**Search for the share of Hg replaced by Pb at which TaHg3 (Cu3Au type) reaches a given lattice parameter a**

Task: find the share of Hg replaced by Pb at which the lattice parameter a of TaHg3 (Cu3Au type) reaches 4.336 Å, within 0.003 Å. Each run calculates the lattice parameter a with PET-OMat-S in UPET. Runs are possible only at 0, 4.17, 8.33 and 16.67 %.

Starting at 16.67 %, the result is 4.402 Å. Result of the first run, at the edge of the range: too high. The search therefore moves to the only side left and runs 4.17 %, obtaining 4.346 Å. The linear estimate from the last two runs is about 1.9 %. The next run uses the nearest available setting, 0 %, and gives 4.334 Å. This meets the target 4.336 Å within the tolerance. The search ends here, after three runs.